Objective: find the biaxial strain in the (001) plane at which the mean nearest-neighbour distance of MnAl2Co (P4/mmm) reaches 2.5305 Å, within 0.0020 Å. Method: PW91 calculations in VASP 6.6.1. The set of permitted settings is -2.4, -1.2, 0, +1.2 and +2.4 %. Runs outside this set are not possible.

At -1.2 %, the first result is 2.4988 Å. Value so far: too low. Known behaviour: stretching a crystal usually moves its atoms apart. Next setting: 0 %, result 2.5066 Å. The last two runs, joined by a straight line, give an estimate of about +3.7 %. The next run is at +2.4 %, the nearest setting available, and gives 2.5318 Å. This is within tolerance of the target, and the search ends.